Looking for a Young's modulus of 21 GPa within 5 GPa among 11 crystals of four elements, calculating one candidate at a time with PET-MAD-S 1.6 in UPET. For a start, here is the volume per atom of each candidate from earlier calculations.

| candidate | structure | volume per atom (Å³) |
|---|---|---|
| Ta2Nb4AsP5 | Cm | 16.146 |
| In8Sb3As2P3 | P3m1 | 29.657 |
| Rb2K2Se3S3 | Cm | 31.117 |
| CaPdBN | P4/nmm | 13.426 |
| Ga2In3Sb4As | Cm | 31.067 |
| AlInBSb3 | Cm | 26.662 |
| ZrCu2WO6 | R-3 | 11.202 |
| In4AsP2N | P-42m | 23.377 |
| In2CuSbS2 | I-4m2 | 25.317 |
| Zn3Hg3Se2S4 | P3m1 | 23.819 |
| Y4Mg2GeSb3 | Amm2 | 25.990 |

In earlier results for crystals of four elements, those with a larger volume per atom mostly showed a lower Young's modulus. So we lean on the volume per atom when choosing.

Starting with In8Sb3As2P3: 64 GPa. The last result is above the target, so the search moves to a larger volume per atom. Rb2K2Se3S3, with 31.117 Å³, gives 22 GPa. That settles it: this is the crystal we were looking for.